**Adjusting the biaxial strain in the (0001) plane to bring MoS2 (P6_3/mmc) to a target effective hole mass**

At what biaxial strain in the (0001) plane does the effective hole mass of MoS2 (P6_3/mmc) reach 0.71 mₑ, within 0.01 mₑ? To be settled by PBE+D3(BJ) calculations in GPAW 26.7.0. Possible settings for the runs: -1, 0, +1 and +2 % only.

Starting at -1 % gives 0.76 mₑ.

An end setting was used first and its value is too high. Only one side is left to search, and +1 % comes next, with 0.66 mₑ.

The last two runs, joined by a straight line, meet the target at roughly 0.0 %. Using 0 %, the nearest available, gives 0.71 mₑ.

Inside the tolerance, so search finished. Total: three runs.

All runs described above are listed below in the order in which they were made.

```json
[
  {"strain (%)": -1, "hole mass (mₑ)": 0.76},
  {"strain (%)": 1, "hole mass (mₑ)": 0.66},
  {"strain (%)": 0, "hole mass (mₑ)": 0.71}
]
```